The share of Se replaced by S is adjusted until the mean nearest-neighbour distance of GaAgHg2Se4 (I-42m) lies within 0.0050 Å of 2.4113 Å. Each run uses HSE06 as implemented in VASP 6.6.1. The available runs cover the settings 0, 25, 50, 75 and 100 %. No other setting can be run.

A first calculation is made at 0 %. It yields 2.5197 Å. The first run was made at an extreme setting. Its result was too high. This left only the settings on one side as candidates. The next choice was 50 %, which gave 2.4376 Å. A linear estimate puts the target at roughly 66 %. The nearest setting, 75 %, gives 2.4093 Å. The result meets the target of 2.4113 Å within the tolerance. No further run is needed, and the search ends after three runs.